**Finding the strain along [010] under uniaxial stress that gives W3MoO12 (Pmm2) the volume per atom we want**

You wanted to know at which strain along [010] under uniaxial stress W3MoO12 (Pmm2) has a volume per atom of 13.886 Å³, to within 0.008 Å³. I ran PET-OMAD-S in UPET at several settings to find out. The setup allows runs at -2.4, -1.2, 0, +1.2 and +2.4 %, but not at any other setting.

The first run, at 0 %, gave 13.920 Å³. With the current value too high, and given that stretching a crystal usually gives it more volume, the sensible next step was -1.2 %. It produced 13.881 Å³.

With that, the target of 13.886 Å³ is met within the tolerance, and the search is done. An interpolation between the runs places exactly 13.886 Å³ at about -1.05 %.